We determine the shear strain between [11-20] and [0001] for which the mean nearest-neighbour distance of YScInN3 (P3m1) equals 2.334 Å within 0.002 Å, and we do so by running PET-OMat-S calculations in UPET. For this question, the available settings are 0, +1.2, +2.4 and +3.6 %, and we cannot compute any values in between.

We start at +1.2 % and obtain 2.321 Å. Because the result is too low and one run gives no direction, we add a run at +3.6 %, which yields 2.299 Å. We fit a straight line to the last two runs and find the target at roughly -0.2 %. Running at 0 %, the nearest available setting, gives 2.333 Å. This lies within the tolerance of the target, so the search ends after three runs.